This record asks which of 12 crystals that contain tungsten has a density of 9.9 g/cm³, to within 0.1 g/cm³. The density is calculated for one candidate at a time with rev-vdW-DF2 in Quantum ESPRESSO. The table below gives the known mean atomic mass for every candidate.

```
candidate   structure  mean atomic mass (u)
TaNbW2Se8        Pmm2                 106.1
W3Se4O5          Amm2                  78.9
WPbTe2S2         P3m1                 118.4
WMoTe3Se        P-3m1                 123.6
CrWSe4          P-6m2                  92.0
TiWMo2S8        P-6m2                  56.7
HfW3Te2Se6      P-6m2                 121.6
W2SeS3           P3m1                  90.5
WMoTe2Se2       P-6m2                 115.5
WMoSe2S2        P-6m2                  83.6
WAsI            P-6m2                 128.6
TaWSeS3          P3m1                  90.0
```

For crystals that contain tungsten, earlier results link a higher mean atomic mass to a higher density in most cases, so candidates were chosen with this in mind.

First candidate: TaNbW2Se8, 8.3 g/cm³. The value is below the target, so WAsI is chosen for its higher mean atomic mass of 128.6 u. Its result is 9.9 g/cm³. The search ends with this crystal, whose result is within the tolerance.